My aim was to find the biaxial strain in the (010) plane for which the maximum zone-centre phonon frequency without LO shift of TaNbP2 (Imm2) comes to 410 cm⁻¹ with an accuracy of 1 cm⁻¹. I did this with PBEsol in GPAW. Runs were possible only at -3, -2, -1 and 0 %, so I had to choose from these values.

I started at 0 % and got 401 cm⁻¹. I began with the extreme setting, but the value it gave was too low. All remaining settings lay on one side of it. With -2 % I obtained 412 cm⁻¹. One of the runs at -2 % and 0 % was above the target and the other below, so I chose -1 % between them and got 407 cm⁻¹. So the search ended here. The settings -2 % and -1 % are next to each other, and their results bracket 410 cm⁻¹ without either being close enough. I report -2 % as the closest, with 412 cm⁻¹. Drawing a straight line between the two results, I estimate that the target would be reached at about -1.6 %.